Question: which of the 9 crystals of space group P3m1 reaches a band gap of 0.39 eV, within 0.07 eV? It is answered by calculating one candidate at a time with rSCAN in GPAW. All structures come from an earlier relaxation with r2SCAN, a different method. For all candidates, the mean atomic mass is given below:

\begin{tabular}{lr}
\hline
candidate & mean atomic mass (u) \\
\hline
Al2BAsP2 & 33.61 \\
Al2Ga6AsP7 & 47.75 \\
Al5GaAs3P3 & 43.53 \\
SrGaSiH & 46.61 \\
Al2BAs3 & 48.26 \\
InHgPt & 170.16 \\
Si3Ge3PbC & 65.17 \\
InAu2Pd & 153.79 \\
Al3AsP2 & 36.30 \\
\hline
\end{tabular}

To choose the next candidate, use the trend seen earlier for crystals of space group P3m1: those with a higher mean atomic mass mostly have a smaller band gap.

1. Starting with Si3Ge3PbC, the result is 0.00 eV.
2. Too low. Next is Al3AsP2, chosen for its lower mean atomic mass of 36.30 u, and it gives 1.69 eV.
3. The straight line through the last two points meets the target at a mean atomic mass near 58.51 u. The candidate closest to this is Al2BAs3 (48.26 u): 0.69 eV.

Based on the results so far and the search rule, the mean atomic mass of the wanted crystal should lie between 48.26 u and 65.17 u. None of the untried candidates has a value there, so the search stops without a result. The closest value, 0.69 eV, belongs to Al2BAs3.